Among 12 crystals that contain tungsten, which one reaches a formation energy of -2.487 eV/atom, within 0.100 eV/atom? We calculate the formation energy with PBE in the unnamed code, candidate by candidate.

Previous calculations already give one property for each candidate. That property is the mean nearest-neighbour distance. The table shows it.

```
candidate	structure	mean nearest-neighbour distance (Å)
WMo3N4	Fdd2	2.1740
ZnWO3	C2/m	1.9530
WSnO5	Pmm2	1.8767
CoW	WC type	2.6325
Ag3W4	Fmm2	2.7350
WSi2	fluorite	2.5498
TaWSi2Ge2	C2/m	2.7031
HfNb2WO8	C2/m	2.0272
WMo3N4	P-3m1	2.1690
TiWCN	P3m1	2.1744
TiWO5	Pmn2_1	1.8065
In3W	Fm-3m	3.0438
```

For crystals that contain tungsten, mean nearest-neighbour distance and formation energy tend to rise together. A larger mean nearest-neighbour distance mostly means a higher formation energy. This trend steers the search.

We calculate WSi2 first. Its formation energy is 0.518 eV/atom. Too high. The next choice is TiWO5, whose mean nearest-neighbour distance is smaller, at 1.8065 Å. Its result is -2.457 eV/atom. That crystal meets the target of -2.487 eV/atom. The search ends after two runs.